This exercise finds the share of Se replaced by Te giving GaIn5Se6 (single layer) a mean nearest-neighbour distance of 2.72 Å, within 0.01 Å. All runs are SevenNet-0 calculations in SevenNet. The calculations can be set up for the following settings and no others: 0, 16.7, 66.7, 83.3 and 100 %.

Starting at 16.7 % gives 2.66 Å. Too low, but a single point does not tell the direction. The second run, at 0 %, gives 2.63 Å. From the last two runs, a linear estimate gives roughly 50 %. The nearest setting is 66.7 %, with a result of 2.73 Å. The value is close enough to the target, so the search ends after three runs.